Search over pressure for CdPbS2 (P3m1). Target change in volume per atom: -6.102 % within 0.300 %. Each run is an r2SCAN calculation in VASP 6.6.1. Calculations can be done for 1, 2, 3 and 4 GPa and for no other settings.

Run 1, at 4 GPa: -7.836 %. An extreme setting was used for the first run. The value it gave was too low. The search can only move one way from there. 3 GPa came next. It gave -6.130 %. This is close enough. The search is complete after two runs.